Task: find the pressure that gives HfN (rock salt) a mean nearest-neighbour distance of 2.269 Å, within 0.001 Å. The answer comes from PBE calculations done in SIESTA. The available settings are 0, 3, 6 and 12 GPa, and no others can be run.

Starting at 0 GPa, the calculation gives 2.277 Å. The current result is too high, and pressure usually brings the atoms closer together. The search therefore continues with 3 GPa, which gives 2.269 Å. This is within the tolerance. The search is complete.